The question was at which share of Sb replaced by P the transverse speed of sound of AlSb (zinc blende) comes to 2.635 km/s, within 0.050 km/s. I answered it by calculations with PET-OMAD-S in UPET. Please keep in mind that the runs are restricted to 0, 25, 50, 75 and 100 %.

The first run, at 50 %, gave 3.084 km/s.

This value is too high. As one run does not show which way to go, I tried 100 % next, which gave 4.272 km/s.

Drawing a straight line through the last two results, one arrives at about 31 %. The closest setting available is 25 %, and it gave 2.747 km/s.

This was a step in the right direction but not a sufficient one, so I went on to 0 %. It gave 2.632 km/s.

With this result the target is met within the tolerance, after four runs.